**Looking through crystals that contain nitrogen for a crystal with a given shear modulus**

Among 11 crystals that contain nitrogen, we look for a shear modulus of 113.3 GPa, give or take 3.0 GPa. The candidates are calculated one after another using PET-MAD-S 1.6 in UPET 0.3.1.

For each candidate, the formation energy is known from earlier calculations and appears below.

```
candidate           formation energy (eV/atom)
In4SbAs2N (Pm)                           -0.13
LaY4N5 (R-3m)                            -1.91
YSc8GaN10 (P2/m)                         -1.96
Al3Ga4N7 (R3m)                           -1.08
Sc5GaN6 (P-6m2)                          -1.79
ScGa2In3N6 (Cm)                          -0.56
Al3PN2 (P3m1)                            -1.03
Hf4AlN3 (P6_3/mmc)                       -1.54
ZrHfGeN (R3m)                            -1.26
ZrHf3Nb2N6 (P3m1)                        -1.69
YScN2 (Pmmn)                             -2.06
```

Earlier results for crystals that contain nitrogen show that those with a higher formation energy mostly have a lower shear modulus. We use this to guide the choice.

The search begins with In4SbAs2N, which gives 26.4 GPa. Since the result is below the target, we pick a crystal with a lower formation energy, namely ZrHf3Nb2N6 (-1.69 eV/atom). It gives 112.6 GPa. That matches the target of 113.3 GPa, so this is the crystal we were looking for, found after two runs.